The question addressed here is at which strain along [111] under uniaxial stress the density of TiW (CsCl type) reaches 11.485 g/cm³, within 0.010 g/cm³, and calculations with LAMMPS at the EAM level are used to answer it. Calculations are available only at -2.4, -1.2, 0, +1.2 and +2.4 %, so the answer has to be drawn from these settings.

The search begins at 0 %, where the result is 11.611 g/cm³. The result so far was too high, and since stretching a crystal usually lowers its density, the next run used +2.4 %, which gave 11.491 g/cm³. This lies within the tolerance, and the search ended there.